Using SIESTA with PBEsol, we searched for the biaxial strain in the (001) plane that brought the mean nearest-neighbour distance of Al2CoAg (P4/mmm) to 2.525 Å, within a tolerance of 0.001 Å. Only the settings -3, -2, -1 and 0 % were available for the calculations.

A first calculation was performed at 0 % and yielded 2.547 Å. Because stretching a crystal usually moves its atoms apart and the last result was too high, the search proceeded to -1 %. This run gave 2.545 Å. Since the last change was in the correct direction but too small, we continued to -2 % and obtained 2.536 Å. Drawing a straight line through the last two points gave an estimate of about -3.2 %. The nearest available setting was -3 %, which gave 2.525 Å. This value fell within the tolerance, so the search was concluded after four runs.

Each run reported above appears in the table below, listed in the order in which it was made.

| strain (%) | mean nearest-neighbour distance (Å) |
|---|---|
| 0 | 2.547 |
| -1 | 2.545 |
| -2 | 2.536 |
| -3 | 2.525 |